Suppose we want the volume per atom of Mg5ZnO6 (C2/m) to be 9.55 Å³, give or take 0.03 Å³. What biaxial strain in the (001) plane is needed? Calculations with PBEsol, using VASP, will tell us. Each calculation has to use one of the settings listed here: -2.4, -1.2, 0, +1.2 and +2.4 %.

Starting at 0 %, we obtain 9.40 Å³. So far the value is too low. Since stretching a crystal usually gives it more volume, the next setting to try is +1.2 %, which gives 9.55 Å³. This is near enough to 9.55 Å³, so we stop after two runs.